Using UPET 0.3.1 with PET-OMAD-S, we search for the pressure at which the lattice parameter c of TiCo2IrSi4 (Pm) comes to 5.61 Å within 0.01 Å. The calculations are limited to a fixed set of settings, namely 0, 4, 8, 12 and 16 GPa.

A first calculation at 0 GPa yields 5.66 Å.

So far the value is too high. Since pressure usually shortens the lattice parameters, the next run moves to the side that this points to, with 4 GPa, and gives 5.64 Å.

Going the right way, but not yet far enough, we take the next run at 8 GPa and obtain 5.61 Å.

The result falls within the tolerance, which completes the search in three runs.